Calculations with PBEsol in Quantum ESPRESSO 7.5 were run on one candidate at a time to find which of 15 films with (100) faces had a density of states near the Fermi level of 2.01 states/eV per atom, within 0.06 states/eV per atom.

For each candidate, mean nearest-neighbour distance was available from earlier calculations and is shown here.

```
candidate        crystal structure   film  mean nearest-neighbour distance (Å)
Ni3Ru(100)                    Pmmn  6.2 Å                               2.4554
ZrTa2(100)                  I4/mmm  8.4 Å                               2.7654
FeCo(100)                     Cmmm  9.7 Å                               2.3771
Zr2CN(100)                  P4/nmm  9.8 Å                               2.2126
La3Ni2B2N3(100)             I4/mmm  7.4 Å                               1.9515
HfNiGe2(100)                Pmn2_1  5.8 Å                               2.5075
TiIrO4(100)                   Cmmm  9.6 Å                               1.9217
VO2(100)                  P4_2/mnm  4.5 Å                               1.7884
Zr2Ti2NbN5(100)               C2/m  8.9 Å                               2.0456
TiNiGe2(100)                Pmn2_1  3.9 Å                               2.4342
Al2Ni(100)                    C2/m  6.3 Å                               2.4923
WMo(100)                      Cmmm  4.7 Å                               2.6420
Mn2AlB2(100)                  Cmmm  7.2 Å                               1.9971
Ta3WN4(100)                   Imm2  5.8 Å                               2.0880
CoRu3(100)                    Imm2  8.0 Å                               2.4760
```

Among films with (100) faces, a larger mean nearest-neighbour distance had mostly gone with a higher density of states near the Fermi level in earlier results, and the choice was guided by this.

The search began with Mn2AlB2(100), whose density of states near the Fermi level came out as 0.61 states/eV per atom.

Since the last result fell short of the target, WMo(100) was tried next, as its mean nearest-neighbour distance of 2.6420 Å was larger. It gave 1.98 states/eV per atom.

WMo(100) reached the target of 2.01 states/eV per atom with a result of 1.98 states/eV per atom.